This section determines the strain along [0001] under uniaxial stress that brings the uniaxial stress of Sn3Te2Se (P-3m1) to -0.199 GPa within 0.050 GPa. The calculations use WC in GPAW 26.7.0. The calculations cover only the settings -1, -0.5, +0.5 and +1 %.

At -1 %, the starting point, the calculation yields -0.464 GPa. The value so far is too low. Since more stretching needs more tensile stress, the next run moves to +0.5 %, which gives 0.234 GPa. A straight line through the last two runs reaches the target at about -0.43 %. The nearest available setting is -0.5 %, and it gives -0.233 GPa. With this value inside the tolerance, the search stops. It takes three runs in all.